# Searching crystals with the rock-salt structure for a target transverse speed of sound

Our goal is a transverse speed of sound of 2.172 km/s, within 0.100 km/s, among 16 crystals with the rock-salt structure. We run r2SCAN in GPAW on one candidate at a time.

Here are the mean nearest-neighbour distances of the candidates, all from earlier calculations.

| candidate | mean nearest-neighbour distance (Å) |
|---|---|
| ZrC | 2.3536 |
| CsBr | 3.6605 |
| CuBr | 2.6832 |
| HfB | 2.4181 |
| BaSe | 3.3295 |
| HfC | 2.3237 |
| KF | 2.6553 |
| CdTe | 3.0347 |
| MnS | 2.6128 |
| NbC | 2.2386 |
| ScS | 2.6054 |
| InP | 2.7474 |
| InN | 2.3270 |
| PbS | 2.9837 |
| TaC | 2.2325 |
| TiC | 2.1662 |

We can use a trend from earlier results here. For crystals with the rock-salt structure, those with a larger mean nearest-neighbour distance mostly have a lower transverse speed of sound.

The first candidate is InP, and its transverse speed of sound comes out as 2.666 km/s.

To bring the result down, we choose PbS, whose mean nearest-neighbour distance of 2.9837 Å is larger. Its result is 2.083 km/s.

That matches the target within the tolerance, and the search ends with this crystal.